# Matching a target density in Al3CuP2Se2 (P-4m2) by varying the biaxial strain in the (001) plane

Which biaxial strain in the (001) plane gives Al3CuP2Se2 (P-4m2) a density of 3.58 g/cm³, within 0.01 g/cm³? To find out, we ran PBEsol calculations in SIESTA 5.4.2 at several settings. We were able to run the calculations at -1, 0, +1 and +2 %, and at no other settings.

A first calculation at 0 % gives a value of 3.55 g/cm³. With the value too low, the choice of the next setting follows from the fact that stretching a crystal usually lowers its density. Accordingly, -1 % is tried next, and it yields 3.58 g/cm³. The search is therefore complete after two runs.